Screening films with (001) faces for a target ionisation energy

The question is which of 12 films with (001) faces reaches an ionisation energy of 3.298 eV, within 0.200 eV. Candidates are calculated one after another using PBEsol in SIESTA 5.4.2. Before these runs, all structures were relaxed using r2SCAN. Each candidate and its band gap, computed earlier:

| candidate | crystal structure | film | band gap (eV) |
|---|---|---|---|
| LuVO4(001) | I4_1/a | 8.2 Å | 2.553 |
| MgZnO2(001) | I4_1/amd | 10.6 Å | 1.627 |
| Sc2AlN3(001) | I4/mmm | 6.5 Å | 0.650 |
| HfTiO4(001) | C2/m | 19.4 Å | 3.134 |
| Sr2PdO3(001) | Immm | 12.7 Å | 0.211 |
| Y2HfO5(001) | Cmcm | 16.1 Å | 3.550 |
| AgReO4(001) | I4_1/a | 8.5 Å | 1.970 |
| Cu2S(001) | P4_32_12 | 10.4 Å | 1.143 |
| ZnSb(001) | Pbca | 12.1 Å | 0.360 |
| YWN3(001) | C2/c | 5.8 Å | 1.699 |
| TaInO4(001) | P2/c | 7.8 Å | 2.521 |
| MgH2(001) | rutile | 13.5 Å | 3.150 |

In films with (001) faces, band gap is a useful guide, since earlier results mostly pair a larger band gap with a higher ionisation energy.

1. The first candidate is Sr2PdO3(001). Its ionisation energy comes out as 2.449 eV.
2. That is below the target, so the next candidate should have a larger band gap: Sc2AlN3(001), whose band gap is 0.650 eV. It gives 2.799 eV.
3. A linear estimate from the last two results points to a band gap near 1.276 eV. The closest remaining candidate is Cu2S(001), at 1.143 eV, which gives 4.646 eV.

Nothing found after three runs. Going by the results and the search rule, the band gap sought lies between 0.650 eV and 1.143 eV. No remaining candidate sits in that interval. The nearest result was that of Sc2AlN3(001), 2.799 eV.